The task: find the pressure at which MoN2 (P6_3/mmc) has a basal-plane lattice thermal conductivity at 300 K of 160 W/(m K), to within 2 W/(m K). Each run is a PBEsol calculation in VASP 6.6.1. The choice is limited to 0, 5, 10, 15 and 20 GPa, the only settings at which runs can be made.

Start with 0 GPa: the result is 118 W/(m K).

The first result, taken at an end of the range, was too low. That leaves settings on one side only, so we go on with 5 GPa, which yields 129 W/(m K).

A linear estimate from the last two runs points to about 19.1 GPa, so we run at 20 GPa, the closest setting, and get 160 W/(m K).

The result is within the tolerance, so no more runs are needed. The search took three runs.